Among 12 point defects in crystals that contain molybdenum, we look for a substitution energy of 1.17 eV within 0.20 eV. Candidates are run one after another with PET-OMat-S in UPET. For each candidate, the change in volume per atom from earlier calculations is as follows.

```json
[
  {"candidate": "HfMoC", "crystal structure": "P31m", "defect": "B-doped, cell of 27 atoms", "change in volume (%)": 0.74},
  {"candidate": "NbMoN2", "crystal structure": "Pmm2", "defect": "Hf-doped, cell of 32 atoms", "change in volume (%)": 0.38},
  {"candidate": "MoSiC2", "crystal structure": "P-4m2", "defect": "Al-doped, cell of 32 atoms", "change in volume (%)": -0.35},
  {"candidate": "MoSiGe", "crystal structure": "I4mm", "defect": "Sb-doped, cell of 27 atoms", "change in volume (%)": 1.97},
  {"candidate": "TaWMo", "crystal structure": "I4mm", "defect": "Zr-doped, cell of 27 atoms", "change in volume (%)": 0.65},
  {"candidate": "Al5Mo", "crystal structure": "P6_322", "defect": "In-doped, cell of 36 atoms", "change in volume (%)": 1.31},
  {"candidate": "AlMo3", "crystal structure": "Pm-3n", "defect": "Ga-doped, cell of 32 atoms", "change in volume (%)": 0.00},
  {"candidate": "WMo2", "crystal structure": "C2/m", "defect": "Pb-doped, cell of 36 atoms", "change in volume (%)": 1.19},
  {"candidate": "CrW2MoN4", "crystal structure": "P-3m1", "defect": "V-doped, cell of 32 atoms", "change in volume (%)": -0.03},
  {"candidate": "Pt2WMo", "crystal structure": "Pmm2", "defect": "Pb-doped, cell of 32 atoms", "change in volume (%)": 1.73},
  {"candidate": "Ta2W2Mo", "crystal structure": "R3m", "defect": "Ti-doped, cell of 35 atoms", "change in volume (%)": 0.12},
  {"candidate": "Ta2WMo2C5", "crystal structure": "P3m1", "defect": "Bi-doped, cell of 40 atoms", "change in volume (%)": 2.47}
]
```

Among point defects in crystals that contain molybdenum, a larger change in volume per atom has mostly gone with a higher substitution energy in earlier results, and the search uses this as a guide. First up is Hf-doped NbMoN2: −1.18 eV. Too low. Moving to a larger change in volume per atom, we try In-doped Al5Mo (1.31 %) and get 1.26 eV. Here the search ends, since this is the crystal that was looked for.